At what biaxial strain in the (001) plane does the volume per atom of WMoO6 (P2_1/m) reach 12.785 Å³, within 0.008 Å³? Calculations with rev-vdW-DF2 in VASP 6.6.1 answer this. The settings that can be computed are 0, +0.75, +1.5 and +2.25 %.

The first calculation is done at 0 %. It gives 12.741 Å³. A value that is too low calls for a change of setting. It is known that stretching a crystal usually gives it more volume. This points to +0.75 %. With +0.75 %, the value is 12.786 Å³. The search ends here, after two runs. The result is within the tolerance.